Among 8 antimony-doped crystals, one with a substitution energy of 1.896 eV is wanted. Results within 0.200 eV count as a match. The substitution energy comes from r2SCAN calculations in the unnamed plane-wave code, done for one candidate after another. Earlier calculations provide the distance to the site's neighbours of all candidates. These values are listed below.

```
candidate  crystal structure                      defect  mean distance to neighbours (Å)
ZnSiP2                 I-42d  Sb-doped, cell of 32 atoms                            2.557
Ni3Si             Cu3Au type  Sb-doped, cell of 32 atoms                            2.546
UOs2Si2               I4/mmm  Sb-doped, cell of 40 atoms                            2.567
LiInSe2             I4_1/amd  Sb-doped, cell of 32 atoms                            2.976
NbN                  WC type  Sb-doped, cell of 36 atoms                            2.386
TaSi4C5                 P3m1  Sb-doped, cell of 40 atoms                            2.145
Ge2Sn3                    Cm  Sb-doped, cell of 30 atoms                            3.163
ZrN                rock salt  Sb-doped, cell of 32 atoms                            2.319
```

We use a trend to guide the search. For antimony-doped crystals, earlier results link a larger distance to the site's neighbours to a lower substitution energy in most cases.

1. I started with Sb-doped ZnSiP2. The calculation gives 2.396 eV.
2. This is too high. The next choice is Sb-doped UOs2Si2, which has a larger distance to the site's neighbours of 2.567 Å. Its result is 2.030 eV.

The result lies within the tolerance. This crystal is the answer, found after two runs.